# Search among crystals that contain hafnium for a specified mean nearest-neighbour distance

Among 11 crystals that contain hafnium, one is sought whose mean nearest-neighbour distance equals 2.0417 Å to within 0.0200 Å. Calculations with PBEsol in VASP are made for a single candidate at a time.

For each candidate, the mean atomic mass is available in advance, as follows.

```
candidate,structure,mean atomic mass (u)
Sr2ZrHfP4,Cmmm,71.11
HfS2,rutile,80.87
Hf3Ti2MoN6,C2/m,67.60
HfNbB4,Immm,52.44
Hf2TiNbN4,Cmmm,69.22
Zr2HfTiO8,P-1,44.73
HfCdO3,R32,67.78
HfSiGeN4,Cc,47.89
Ba3ZrHfO7,I4mm,66.14
HfTa3NbC5,I4mm,87.43
HfH2,I4/mmm,60.17
```

Among crystals that contain hafnium, a higher mean atomic mass has mostly gone with a larger mean nearest-neighbour distance in earlier results. This trend is used to choose which candidate to try.

The first candidate is HfCdO3, whose mean nearest-neighbour distance comes out at 2.1029 Å. The result lies above the target. The next choice, Hf3Ti2MoN6, has a lower mean atomic mass of 67.60 u and gives 2.1555 Å. Hf3Ti2MoN6 does not follow the expected trend: its result is further from the target. The mean atomic mass alone is therefore not a reliable guide, and the search carries on. Since the result is above the target, Ba3ZrHfO7 is chosen next for its lower mean atomic mass of 66.14 u. Its result is 2.2488 Å. The result for Ba3ZrHfO7 moved away from the target, against the rule of thumb, so the mean atomic mass is evidently not the only factor. The search continues. With the value above the target, a candidate with a lower mean atomic mass is needed, and HfH2 (60.17 u) gives 2.0281 Å. This meets the target of 2.0417 Å to within tolerance, and the search among the crystals ends.